I used SevenNet-l3i5 in SevenNet 0.13.0 to find which of 10 point defects in crystals that contain chromium reaches a substitution energy of −1.588 eV. The tolerance was 0.100 eV, and each run covered one candidate. Earlier calculations give the distance to the site's neighbours of each candidate. Here they are:

```
candidate	crystal structure	defect	mean distance to neighbours (Å)
TiCr2	cubic Laves	Hf-doped, cell of 24 atoms	2.9205
Cr4AlCuS8	F-43m	Sn-doped, cell of 28 atoms	2.5952
TiCrC2	R-3m	N-doped, cell of 28 atoms	2.0967
Cr2CuSe4	spinel	Al-doped, cell of 28 atoms	2.4199
Cr2WMoN4	P3m1	Ti-doped, cell of 32 atoms	2.2069
CrSi2	P6_222	Re-doped, cell of 27 atoms	2.5583
CrMoC2	P6_3/mmc	V-doped, cell of 32 atoms	2.1433
CrCuS2	R3m	Pd-doped, cell of 28 atoms	2.4262
CrIr3	Cu3Au type	Mo-doped, cell of 32 atoms	2.7441
Cr4AlGaC2	P-6m2	Cd-doped, cell of 32 atoms	2.8110
```

For point defects in crystals that contain chromium, earlier results link the two properties. Those with a larger distance to the site's neighbours mostly have a higher substitution energy. I picked candidates on that basis.

The search began with Cd-doped Cr4AlGaC2. That gives 1.058 eV. The result is above the target. I moved to a crystal with a smaller distance to the site's neighbours, V-doped CrMoC2 with 2.1433 Å. It comes out at −1.303 eV. The value is too high. Next came N-doped TiCrC2, with a smaller distance to the site's neighbours of 2.0967 Å. That gives −1.546 eV. So this is the crystal that meets −1.588 eV.